**Tuning the volume per atom of MnFe3Co2 (P-3m1) by biaxial strain in the (0001) plane**

We searched for the biaxial strain in the (0001) plane that brought the volume per atom of MnFe3Co2 (P-3m1) to 11.003 Å³, to within 0.010 Å³, using PBEsol calculations in VASP 6.6.1. Only a fixed set of settings was available for the simulations: 0, +0.5, +1 and +1.5 %.

The first run, at +1.5 %, gave 11.153 Å³. The value so far was too high. Since stretching a crystal usually gives it more volume, the next run used +1 %, which gave 11.075 Å³.

A linear estimate from the last two runs put the target near +0.54 %, so the run was made at +0.5 %, the closest setting available. It gave 10.999 Å³. This matched 11.003 Å³ closely enough, and the search was complete.